Candidates for a given maximum zone-centre phonon frequency without LO shift from crystals that contain aluminium

The goal is to find, among 11 crystals that contain aluminium, a crystal with a maximum zone-centre phonon frequency without LO shift of 296.74 cm⁻¹. A deviation of 20.00 cm⁻¹ is accepted. The maximum zone-centre phonon frequency without LO shift of each candidate is computed separately with PW91 in VASP.

Earlier calculations provide one volume per atom per candidate. The table lists these values.

```
candidate	structure	volume per atom (Å³)
ScAl2GaN4	P-42m	11.9
ScAlN2	P4/mmm	10.2
NbMnAlCo	F-43m	13.1
AlGaSbAs	P3m1	27.0
AlInSbAs	Pmm2	29.6
YAl3	Fm-3m	20.3
AlSb	zinc blende	30.2
Al2CuRu	P4/mmm	13.5
ScAl3N4	Pm-3m	9.4
Al2O3	R3m	9.3
AlN	wurtzite	10.6
```

Earlier results indicate a rule for crystals that contain aluminium. Those with a larger volume per atom mostly show a lower maximum zone-centre phonon frequency without LO shift. The search relies on this rule.

First, ScAl3N4 is calculated. The result is 692.66 cm⁻¹. Too high, so we move to a larger volume per atom. The candidate is AlInSbAs, at 29.6 Å³. The calculation yields 315.41 cm⁻¹. The tolerance is met by this crystal. The search took two runs in total.